### Minimum direct gap of BaNaCeAsO6 (F-43m) against biaxial strain in the (001) plane, aiming for a target value

This search looks for the biaxial strain in the (001) plane giving BaNaCeAsO6 (F-43m) a minimum direct gap of 1.96 eV, with a tolerance of 0.02 eV. Each run is a PBEsol calculation in GPAW. For reference, the available settings are -4.5, -3, -1.5 and 0 %, and no others.

A first calculation at 0 % comes out at 1.75 eV. Value too low on the first run, at the limit of the range. With only one side left to try, -1.5 % is the obvious next step. It returns 1.85 eV. On a straight line through the last two results, the target would lie at about -3.1 %. The nearest setting to hand is -3 %. It gives 1.96 eV. Inside the tolerance, so no further runs are needed. Three runs in all.